This section asks which share of In replaced by Al gives GaInAs2 (Cm) a lattice parameter b of 4.0511 Å, within 0.0090 Å, and answers it with MACE-MPA-0 calculations in MACE. Calculations can be done at 0, 33.3, 66.7 and 100 % and at no other setting.

The first value, obtained at 33.3 %, is 4.1676 Å. The value is too high. Since a single run does not show the direction, a second one follows at 0 % and gives 4.2294 Å.

A straight line through the two latest results crosses the target near 96 %. The closest available setting is 100 %, and it yields 4.0560 Å. The result lies close enough to 4.0511 Å, so the search stops after three runs.